Screening films with (110) faces for a target ionisation energy

Candidates come from a set of 14 films with (110) faces, and PBEsol calculations in VASP give the ionisation energy of each in turn until one reaches 6.3 eV, within 0.1 eV. From earlier calculations, the mean nearest-neighbour distance of every candidate is already known:

```
candidate,crystal structure,film,mean nearest-neighbour distance (Å)
ZnBe3O4(110),Amm2,3.9 Å,1.5753
Li2Te(110),antifluorite,11.5 Å,2.7476
AgGaS2(110),I-42d,4.0 Å,2.2639
Li2ClF(110),P4/mmm,16.5 Å,2.0980
MgS(110),rock salt,9.2 Å,2.5082
ZnSnAs2(110),I-42d,8.3 Å,2.4805
AlSb(110),zinc blende,17.4 Å,2.6626
HgSe(110),zinc blende,6.5 Å,2.6104
TiO2(110),I4_1/amd,4.0 Å,1.8248
Pb5Te2Se3(110),C2/m,8.3 Å,2.9071
SnSe(110),rock salt,8.4 Å,2.7727
Li3ICl2(110),I4/mmm,5.5 Å,2.4932
GaSb(110),zinc blende,17.3 Å,2.6399
In2Ge2O7(110),C2/m,10.5 Å,1.8307
```

For films with (110) faces, earlier results indicate that the mean nearest-neighbour distance and the ionisation energy mostly move in opposite directions. The search therefore picks candidates by their mean nearest-neighbour distance.

The first candidate is ZnSnAs2(110), with an ionisation energy of 4.9 eV. To bring the result up toward the target, we choose a smaller mean nearest-neighbour distance: In2Ge2O7(110) with 1.8307 Å, giving 7.4 eV. Joining the last two results by a straight line gives a mean nearest-neighbour distance of roughly 2.1166 Å. We take Li2ClF(110) (2.0980 Å), the nearest candidate left, and obtain 7.4 eV. The result lies above the target. We move to a larger mean nearest-neighbour distance and take AgGaS2(110) (2.2639 Å), which yields 6.3 eV. This crystal matches the target of 6.3 eV, so no further candidate is needed.